Finding the biaxial strain in its plane that gives MoSe2 (single layer) a wanted electron affinity

Using PBEsol in PySCF 2.15.1, the electron affinity of MoSe2 (single layer) is calculated at several values of the biaxial strain in its plane until it comes to 4.2 eV, within 0.1 eV. The available settings are 0, +1, +2 and +3 %. Runs at other values are not possible.

At 0 % the result is 3.7 eV. Next run: +2 %, which gives 4.0 eV. It was chosen because the first run used a setting at one end of the range and gave too low a value, so all remaining candidates lie on one side. The linear estimate from the last two runs is about +3.3 %. The nearest setting that can be used is +3 %. It gives 4.2 eV. The result falls within the tolerance. No further runs are needed.

Below is the full list of runs, in the same order as they were made.

\begin{tabular}{lr}
\hline
strain (\%) & electron affinity (eV) \\
\hline
0 & 3.7 \\
2 & 4.0 \\
3 & 4.2 \\
\hline
\end{tabular}